Here we search 10 crystals of two elements for a mean nearest-neighbour distance of 1.959 Å, allowing 0.060 Å. The calculations use r2SCAN+rVV10 in the unnamed code and treat one candidate at a time.

The table below lists the mean atomic mass of each candidate, which is already known.

```
candidate  structure  mean atomic mass (u)
HfNi5          F-43m                 78.66
TiO2          rutile                 26.62
GaSe          P6_3mc                 74.35
HfTe5           Cmcm                136.08
Ti2In5        P4/mbm                 95.69
CO2             Cmce                 14.67
Ag3Sn         I4/mmm                110.58
Cu4W            I4/m                 87.60
BN             P-6m2                 12.41
VTe2        P6_3/mmc                102.05
```

Earlier results for crystals of two elements show that those with a higher mean atomic mass mostly have a larger mean nearest-neighbour distance. We use this to guide the choice of candidates.

We start the search with Cu4W and obtain 2.484 Å.

That lies above the target, so we look for a lower mean atomic mass. The choice is TiO2, whose mean atomic mass is 26.62 u, and the result is 1.946 Å.

The result lies within the tolerance, which makes this the crystal sought. No further candidates need to be checked.